This section looks among 11 crystals that contain molybdenum for one whose formation energy lies within 0.03 eV/atom of −1.11 eV/atom. Each candidate was calculated in turn with PBE+D3(BJ) in GPAW 26.7.0. The mean nearest-neighbour distance of each candidate is known from earlier calculations and is listed in the following table.

```
candidate   structure  mean nearest-neighbour distance (Å)
TiMoTe4        Pmn2_1                                2.726
Ti2WMoS8         P3m1                                2.411
WMoTe2S2         P3m1                                2.517
ZrMoPI           Pmm2                                2.641
W2Mo2Se5S3       P3m1                                2.469
VMoTe2Se2        P3m1                                2.568
Mo3SnS8         P-6m2                                2.447
WMoO4           P-6m2                                2.039
HfMoS4          P-6m2                                2.478
NbWMo2S8        P-6m2                                2.417
WMoTe2Se2        P3m1                                2.597
```

Earlier results show a tendency among crystals that contain molybdenum: a larger mean nearest-neighbour distance mostly goes with a higher formation energy. This served as a guide for the choice.

A first calculation for WMoTe2Se2 gave −0.38 eV/atom. The value was too high. Ti2WMoS8 has a smaller mean nearest-neighbour distance (2.411 Å) and gave −1.12 eV/atom. That places the crystal within the tolerance, and the search among the candidates ended there.